Which of 10 crystals that contain scandium has an effective electron mass of 1.532 mₑ, within 0.090 mₑ? To answer this, the effective electron mass is calculated candidate by candidate at the vdW-DF2 level using SIESTA 5.4.2. The calculations employ structures relaxed in advance with r2SCAN. For each candidate, the band gap is already available from earlier calculations and is reported below.

| candidate | structure | band gap (eV) |
|---|---|---|
| ScAlIn2N4 | Cm | 1.63 |
| Y2ScAg3O6 | C2/m | 2.51 |
| Sc2TaBiO8 | I-4 | 1.67 |
| Sc2TaNbO8 | P2 | 3.60 |
| Sc2TaVO8 | I-4 | 2.45 |
| Sc3Al2InN6 | Pmm2 | 1.06 |
| YScIn2N4 | Cm | 1.12 |
| Sc2TaNbO8 | I-4 | 3.32 |
| Sc2Hg3Sb4 | P-43m | 0.39 |
| Sc3Al2GaN6 | Pmm2 | 1.00 |

Earlier results for crystals that contain scandium indicate that those with a larger band gap mostly also have a larger effective electron mass, and this trend guides the choice of candidates.

For the first candidate, Sc2TaNbO8 (I-4), the calculated effective electron mass is 2.496 mₑ. With the value too high, a smaller band gap is sought, and Sc2TaVO8 (2.45 eV) is selected. It returns 3.246 mₑ. Sc2TaVO8 does not follow the expected trend, as its result lies further from the target. Evidently the band gap is not decisive on its own, and further candidates are calculated. Since the result lies above the target, the next candidate should have a smaller band gap. The choice is Sc3Al2InN6 (1.06 eV), giving 0.457 mₑ. Joining the two most recent results with a straight line indicates a band gap of roughly 1.60 eV. ScAlIn2N4, at 1.63 eV, is the closest remaining choice and returns 0.198 mₑ. With ScAlIn2N4, the result diverges from the target despite the rule of thumb, suggesting that factors other than the band gap also play a role. The search goes on. With the value too low, a larger band gap is sought, and Sc2TaBiO8 (1.67 eV) is selected. It returns 1.573 mₑ. The result agrees with 1.532 mₑ within the tolerance, so this crystal is the one sought.